Out of 12 crystals that contain tin, which one has a Young's modulus of 70.13 GPa (within 9.00 GPa)? To find out, we calculated the Young's modulus for the candidates one after the other, using MACE-MPA-0 in MACE.

From earlier calculations we already know the formation energy for every candidate. These values are shown here:

```
candidate   structure  formation energy (eV/atom)
HfTiSiSnO8       Pmmm                     -2.7157
In3Pd8Sn        P-6m2                     -0.5032
ZnSnO3            R32                     -1.6614
Ni3Sn2IN          R3m                      0.0368
SnO2         P4_2/mnm                     -1.8249
SrCdSnH2         P3m1                     -0.3201
Si6GeSnC6         R3m                      0.0939
SiGeSn2O8        Cmmm                     -1.9690
Sn5Sb              Cm                      0.0231
Si5Sn3             Pm                      0.1208
InNi2Sn       Heusler                     -0.0471
Si6GeSn4C          Pc                      0.1873
```

To pick candidates, we used a trend from earlier results for crystals that contain tin. There, a higher formation energy mostly comes with a lower Young's modulus.

1. We started with Sn5Sb, which gives 36.45 GPa.
2. Since this is too low, the next candidate should have a lower formation energy. We chose SrCdSnH2 (-0.3201 eV/atom) and got 54.27 GPa.
3. A linear estimate based on the last two results gives a formation energy of about -0.6256 eV/atom. Of the remaining crystals, In3Pd8Sn is closest at -0.5032 eV/atom, and its result is 68.13 GPa.

That is close enough, so this is the one.